**Band gap among crystals of space group I-42m**

Here the target is a band gap of 2.4 eV, within 0.1 eV. There are 12 crystals of space group I-42m to choose from. We work through them one at a time with PBEsol in FLEUR. The table below gives the known mean atomic mass of each candidate.

```
candidate   mean atomic mass (u)
SrLi2SnS4                  43.56
Al4As3P                    45.46
Cs2HgSnTe4                136.94
Na2SrGeS4                  41.81
Zr2HfNbO8                  48.49
Rb2HgSnTe4                125.08
ZnGa2S4                    47.58
TiAu4S4                   107.11
Zr2HfTiO8                  44.73
ZnCu2PbTe4                113.76
SrCaTi2O6                  31.94
Al2GaInSb4                 90.69
```

Among crystals of space group I-42m, a higher mean atomic mass mostly goes with a smaller band gap. We use this to choose the next candidate. Start with TiAu4S4. The calculated band gap is 0.0 eV. The value falls short. We choose Na2SrGeS4 next, since its mean atomic mass, 41.81 u, is lower. It gives 2.5 eV. That matches 2.4 eV. The search ends after two runs.